The task: among 13 films that contain aluminium, find one with an ionisation energy of 6.269 eV, give or take 0.040 eV. Each candidate is calculated separately with PBEsol, using CP2K 2026.2. Keep in mind that the geometries come from an earlier relaxation with r2SCAN. From earlier calculations we already know the band gap of every candidate:

<table>
<tr><th>candidate</th><th>crystal structure</th><th>film</th><th>band gap (eV)</th></tr>
<tr><td>AlAs(110)</td><td>zinc blende</td><td>8.0 Å</td><td>1.092</td></tr>
<tr><td>LaAlO3(11-20)</td><td>R-3c</td><td>10.7 Å</td><td>3.545</td></tr>
<tr><td>Al2In3As3P2(010)</td><td>Cm</td><td>8.3 Å</td><td>1.290</td></tr>
<tr><td>Al2InSb3(100)</td><td>I-4m2</td><td>11.1 Å</td><td>0.461</td></tr>
<tr><td>AlGa4Sb2As3(11-20)</td><td>R3m</td><td>4.1 Å</td><td>1.383</td></tr>
<tr><td>Al2PN(11-20)</td><td>R3m</td><td>8.7 Å</td><td>0.678</td></tr>
<tr><td>Al3Ga2Sb4P(11-20)</td><td>R3m</td><td>8.5 Å</td><td>0.734</td></tr>
<tr><td>AlGa2InP4(010)</td><td>Cm</td><td>5.9 Å</td><td>1.163</td></tr>
<tr><td>Al2B3As5(100)</td><td>C2</td><td>4.1 Å</td><td>0.324</td></tr>
<tr><td>Al2GaAs2P(11-20)</td><td>P3m1</td><td>5.9 Å</td><td>0.366</td></tr>
<tr><td>AlInCu2O4(10-10)</td><td>P-3m1</td><td>10.6 Å</td><td>0.244</td></tr>
<tr><td>Al3SbPN(010)</td><td>Cm</td><td>5.4 Å</td><td>0.354</td></tr>
<tr><td>Al4GaSb2As3(11-20)</td><td>R3m</td><td>4.2 Å</td><td>1.637</td></tr>
</table>

To choose the next candidate, we use a trend from earlier results for films that contain aluminium: where the band gap is larger, the ionisation energy is mostly higher too. First up is Al4GaSb2As3(11-20), with a result of 5.376 eV. Being below the target, the result points to a larger band gap. For LaAlO3(11-20) (band gap 3.545 eV), the calculation gave 6.248 eV. The result is close enough, so the search can stop here with this crystal.